Among 10 crystals that contain aluminium, the aim is to find one with a volume per atom of 13.7 Å³, within 1.0 Å³, by calculating the volume per atom with PBE in VASP for one candidate after another.

For every candidate the mean atomic mass is already known, as listed below.

| candidate | mean atomic mass (u) |
|---|---|
| Al2GaP3 (I-4m2) | 36.10 |
| AlN (Cmcm) | 20.49 |
| Al2Cu3 (R-3m) | 48.92 |
| AlIn3N2 (P3m1) | 66.58 |
| RbAl2 (P4/mmm) | 46.48 |
| ZrAl2N3 (P6_3/mmc) | 31.20 |
| AlAs3 (Pm-3n) | 62.94 |
| Al3W (Fm-3m) | 66.20 |
| Rb3AlAs2 (P6/mmm) | 72.20 |
| Al3Ru2 (R-3m) | 56.62 |

Among crystals that contain aluminium, a higher mean atomic mass has mostly gone with a larger volume per atom in earlier results, and this guides the search.

To begin with, AlIn3N2 is calculated and yields 19.3 Å³.

Too high a result calls for a lower mean atomic mass, and AlAs3, with 62.94 u, gives 18.9 Å³.

Next, because the value is too high, comes Al3Ru2, whose mean atomic mass of 56.62 u is lower. Its result is 14.6 Å³.

The crystal thus meets the target within the tolerance, and the search ended.